Among crystals of space group Cc: a crystal with a specified band gap

Target: a band gap of 2.654 eV, within 0.080 eV, among 13 crystals of space group Cc. Each candidate is calculated in turn using PBEsol in GPAW.

Earlier calculations supply the formation energy for the candidates, tabulated here.

| candidate | formation energy (eV/atom) |
|---|---|
| YSbSe3 | -0.98 |
| Li3TaTe2Se2 | -0.78 |
| Ag2SnTe3 | -0.08 |
| InAuS3 | -0.26 |
| BaPBr | -0.97 |
| GaAl3As4 | -0.40 |
| AlGa2As3 | -0.35 |
| Cd4SiS6 | -0.66 |
| Ag2SiTe3 | -0.03 |
| Cd4SnS6 | -0.52 |
| Cu2HgSiTe3Se | -0.05 |
| Mg2SiSnO6 | -2.38 |
| Cd4GeS6 | -0.56 |

Earlier results for crystals of space group Cc show that those with a higher formation energy mostly have a smaller band gap, which guides the choice.

The search starts with Cd4GeS6, which gives 1.295 eV.

The last result is too low, so a crystal with a lower formation energy comes next: YSbSe3, at -0.98 eV/atom. It gives 0.256 eV.

Against the rule of thumb, YSbSe3 lands further from the target. The formation energy alone does not decide the outcome, and the search goes on. As the value is below the target, Mg2SiSnO6 is chosen next for its lower formation energy of -2.38 eV/atom. It yields 2.607 eV.

The result is close enough to the target, and the search among crystals stops here.